Using HSE06 as run in VASP, calculations are performed for GaInP2 (P3m1) at several values of the biaxial strain in the (0001) plane until its mean nearest-neighbour distance lies within 0.0020 Å of 2.4103 Å. The calculations are possible at the settings -3, -1.5, 0, +1.5 and +3 % and at no others.

Starting at 0 %, the calculation returns 2.4299 Å. Stretching a crystal usually moves its atoms apart, as is known from physics. With the current value too high, this fixes the side on which the next setting lies, and −1.5 % was therefore run. Its result was 2.4195 Å. A linear estimate from the last two points puts the target at roughly −2.8 %. The next run is therefore made at −3 %, the nearest available setting, and gives 2.4093 Å. With this result the target of 2.4103 Å is met within the tolerance, and the search ends.